Using pressure to adjust the lattice parameter a of H5C9SClO (P-1)

The goal is a lattice parameter a of 3.69 Å for H5C9SClO (P-1), with a tolerance of 0.02 Å. We vary the pressure and calculate each case with HSE06+D3 in VASP. The available settings are limited to 0, 1, 2, 3 and 4 GPa. Other settings cannot be computed.

At 0 GPa, the starting point, the value comes out as 3.96 Å. Here the result is too high. Since pressure usually shortens the lattice parameters, we can tell where to look rather than guess. The next run uses 1 GPa, and it yields 3.80 Å.

A linear estimate from the last two runs puts the target at about 1.7 GPa. The closest setting we can use is 2 GPa, and it gives 3.70 Å. This is within the tolerance of the target, so the search ends after three runs.